Using HSE06 in the unnamed code, we calculate the band gap of 12 crystals that contain cadmium one at a time until we find one that reaches 1.586 eV within 0.200 eV.

For each candidate the mean atomic mass is already known, as the following table shows.

```
candidate,structure,mean atomic mass (u)
ZnCd2HgSe4,Cm,100.8
Ba4CdO5,I4/m,74.2
Y2CdSiO6,R-3,41.4
CdGeSe2,P4/mmm,85.7
GaCdSbTe,R3m,107.9
CdSe,rock salt,95.7
MgCd2Te3,Pm,105.3
MgCdTe2,P-4m2,98.0
MnCd2Re5Ge4,Cmmm,125.1
Cd3PbS4,Pm-3m,84.1
HfCdO3,R-3,67.8
ZnCdHgO3,C2/m,71.1
```

Our choice is guided by earlier results for crystals that contain cadmium, in which a higher mean atomic mass mostly went along with a smaller band gap. Our first choice is Y2CdSiO6, for which we obtain 5.223 eV. This is too high, so a crystal with a higher mean atomic mass is chosen next: CdGeSe2, with a mean atomic mass of 85.7 u. It gives 0.000 eV. The straight line through the two most recent results reaches the target at a mean atomic mass of about 72.2 u. Choosing the nearest remaining crystal, ZnCdHgO3 with 71.1 u, we find 1.640 eV. With this result inside the tolerance, we have found the crystal we were looking for.